Calculations with PBEsol, performed in the unnamed code, are used to locate the strain along [0001] under uniaxial stress at which WC (WC type) has a c-axis Drude plasma energy of 3.54 eV, within 0.03 eV. Calculations are available only at the following settings: -2.4, -1.2, 0, +1.2 and +2.4 %.

A first calculation at 0 % yields 3.25 eV.

This is too low, and a single run does not show which way to go, so a second run is made at +2.4 %. It gives 3.56 eV. With this result inside the tolerance, the search is complete after two runs.